We search 12 crystals of three elements for one with a refractive index of 2.7 to within 0.1, computing each candidate in turn with PW91 in VASP. Prior relaxation of the structures used PBEsol.

Below, each candidate is given with its band gap from prior calculations.

```
candidate	structure	band gap (eV)
SrHF	half-Heusler	4.6
BaHF	half-Heusler	3.8
CaPbF4	R-3m	4.6
SrCaF4	R-3m	7.1
CdHF	half-Heusler	2.2
ScAlN2	R3m	3.0
Be2TeSe	P-4m2	1.8
Be4TeSe3	P-43m	2.0
LiHS	Ama2	3.4
ZnHF	half-Heusler	2.1
ScAlO3	R3c	4.8
Be4Te3Se	P-43m	1.9
```

The choice of the next candidate follows a trend seen in earlier results for crystals of three elements: a larger band gap mostly accompanies a lower refractive index.

We start with ScAlN2, which gives 2.4.

The result falls short of the target. We turn to Be2TeSe, whose band gap is smaller at 1.8 eV, and obtain 2.6.

After two runs, this crystal is identified as the one sought.